Selection among crystals of four elements by density of states at the Fermi level

The search covers 10 crystals of four elements. Target: a density of states at the Fermi level of 0.657 states/eV per atom, tolerance 0.030 states/eV per atom. Each candidate is calculated separately with WC in SIESTA 5.4.2. The geometries used here come from an earlier relaxation with PBEsol.

Known mean atomic mass for all candidates:

```
candidate,structure,mean atomic mass (u)
NiPtSiGe,Pmn2_1,88.6
La2MnCoPb2,P-4m2,134.3
Ca2TiCrO6,P4/mmm,27.6
FeMoSbP,P3m1,76.1
Ca2TiMoO6,P4/mmm,32.0
Y2MnCoPb2,P-4m2,117.7
FeMoBiP,P3m1,97.9
FeMoAsP,P3m1,64.4
TiWCN,P-3m1,64.4
Ca2TiMnO6,P4/mmm,27.9
```

The choice of candidate follows a trend seen in earlier results for crystals of four elements. There, a higher mean atomic mass mostly comes with a higher density of states at the Fermi level. First run: FeMoBiP, giving 0.885 states/eV per atom. The last value is too high. Moving to a lower mean atomic mass, the next candidate is FeMoSbP, with 76.1 u. It gives 0.886 states/eV per atom. Contrary to expectation, the result for FeMoSbP moved away from the target. This shows that the mean atomic mass does not account for everything. The search continues from here. To bring the value down, a crystal with a lower mean atomic mass is taken: FeMoAsP, at 64.4 u. Its result is 0.659 states/eV per atom. This crystal satisfies the requirement, so no further candidates are checked. Total: three runs.